We want the pressure at which Sc2CdSnO6 (P-6m2) has a lattice parameter c of 11.83 Å, give or take 0.02 Å. The runs below use r2SCAN+D3(BJ)-ATM in the unnamed code. For this one, runs can be done at 0, 3, 6 and 9 GPa and nowhere in between.

A first calculation at 0 GPa comes out at 12.17 Å. At this point the result is too high. The physics helps here: pressure usually shortens the lattice parameters. So 3 GPa is the sensible next step, and it returns 11.99 Å.

A linear estimate from the last two runs says about 5.7 GPa. So the next run is at 6 GPa, the nearest available, giving 11.83 Å. That meets the target within the tolerance, and the search ends here.

For reference, here are all the runs described above, in the order they were made:

```
pressure (GPa)  c (Å)
0               12.17
3               11.99
6               11.83
```